Goal: a volume per atom of 12.27 Å³ for Zn5CdO6 (Cm), within 0.02 Å³, by choosing the biaxial strain in the (100) plane. Method: PET-OMAD-S, run in UPET. Only the settings -1.2, 0, +1.2 and +2.4 % are open to us.

The search starts at 0 %, which gives 12.44 Å³. So far the value is too high. We know that stretching a crystal usually gives it more volume. The search therefore moves to -1.2 %. The result is 12.28 Å³. That result is close enough to the target of 12.27 Å³. The search stops here.